# Search of crystals of space group R32 for a given maximum zone-centre phonon frequency without LO shift

Goal: among 12 crystals of space group R32, find one with a maximum zone-centre phonon frequency without LO shift of 822.99 cm⁻¹, within 20.00 cm⁻¹. Maximum zone-centre phonon frequency without LO shift is calculated one candidate at a time with PBEsol in VASP 6.6.1. Volume per atom of the candidates, from earlier calculations:

| candidate | volume per atom (Å³) |
|---|---|
| Ni3Se2 | 14.5 |
| Ta2NbN3 | 10.7 |
| ScInO3 | 12.2 |
| GaInO3 | 11.2 |
| LaYAl2O6 | 10.5 |
| Ni3S2 | 12.9 |
| Ag5Sn | 17.6 |
| Ta2CuAgO6 | 11.4 |
| KLiTa2O6 | 12.0 |
| LaYAl2Se6 | 22.8 |
| LaYAl2S6 | 19.5 |
| CdSiO3 | 10.2 |

Earlier results on crystals of space group R32 show a trend: where volume per atom is larger, maximum zone-centre phonon frequency without LO shift is mostly lower. Candidates are chosen with this in mind.

First candidate: Ni3Se2. Maximum zone-centre phonon frequency without LO shift: 284.51 cm⁻¹. The result is below target, so CdSiO3, with a smaller volume per atom of 10.2 Å³, is next. It gives 823.19 cm⁻¹. Target met. This crystal ends the search after two runs.